Biaxial strain in the (001) plane required for a target volume per atom in MgGa2Se2S2 (C2)

Question: at which biaxial strain in the (001) plane does the volume per atom of MgGa2Se2S2 (C2) reach 25.42 Å³, within 0.04 Å³? The answer is obtained from PBE calculations in CP2K. Calculations are available only at 0, +0.75, +1.5 and +2.25 %.

An initial calculation at 0 % gives 24.66 Å³. It is known that stretching a crystal usually gives it more volume. As the value so far is too low, the search continued with +1.5 %. The result was 25.14 Å³. A straight line through the last two runs reaches the target at about +2.38 %. The nearest available setting is +2.25 %, which gives 25.41 Å³. This is within the tolerance of the target, and the search ends.